Adjustment of pressure to reach the required lattice parameter c of Ba2SrSi6N2O12 (P3)

At which pressure does the lattice parameter c of Ba2SrSi6N2O12 (P3) come to 6.11 Å, within 0.02 Å? Calculations with PBEsol in VASP answer this. Only the settings 0, 3, 6 and 12 GPa can be run.

Run 1 at 0 GPa: 6.32 Å. Pressure usually shortens the lattice parameters. With the value too high, this points to 3 GPa as the next setting. Result: 6.20 Å.

By a linear estimate, the target lies at about 5.2 GPa. Running at the nearest available setting, 6 GPa, gives 6.10 Å. The target of 6.11 Å is met within tolerance, and the search stops here.